**Which of the films that contain selenium has the wanted ionisation energy: work so far**

Using r2SCAN in the unnamed plane-wave code, we calculate the ionisation energy of 10 films that contain selenium one at a time until we find one at 5.391 eV, within 0.060 eV.

The table below lists the mean nearest-neighbour distance of each candidate, taken from earlier calculations.

| candidate | crystal structure | film | mean nearest-neighbour distance (Å) |
|---|---|---|---|
| RuPSe(010) | P2_1/c | 11.8 Å | 2.34 |
| Pb7SeS6(110) | C2/m | 8.3 Å | 2.71 |
| ZnInAsSe(11-20) | R3m | 4.2 Å | 2.44 |
| Cu2GeSe3(010) | Cc | 11.9 Å | 2.37 |
| ZnSe(11-20) | R3m | 6.0 Å | 2.39 |
| KNaSe(110) | half-Heusler | 12.9 Å | 3.05 |
| Pb7Se2S5(100) | C2/m | 8.2 Å | 2.74 |
| ScInSe2(11-20) | R3m | 9.6 Å | 2.67 |
| BaSe(110) | rock salt | 6.9 Å | 3.25 |
| Zn4BeTe2Se3(100) | Imm2 | 6.1 Å | 2.41 |

Among films that contain selenium, a larger mean nearest-neighbour distance has mostly gone together with a lower ionisation energy in earlier results. That trend helps decide which candidate to try next.

For the first candidate, ZnSe(11-20), the result is 6.055 eV.

Since the value is too high, we picked ScInSe2(11-20), which has a larger mean nearest-neighbour distance of 2.67 Å. The result is 4.815 eV.

A straight line through the last two results puts the target at a mean nearest-neighbour distance of about 2.54 Å. Of the remaining candidates, ZnInAsSe(11-20) (2.44 Å) comes nearest, and it gives 5.638 eV.

The search has ended without a match. Taken together, the results so far and the rule that guided the search place the wanted crystal at mean nearest-neighbour distance between 2.44 Å and 2.67 Å, but none of the untried candidates falls in that range. The nearest result came from ZnInAsSe(11-20), at 5.638 eV.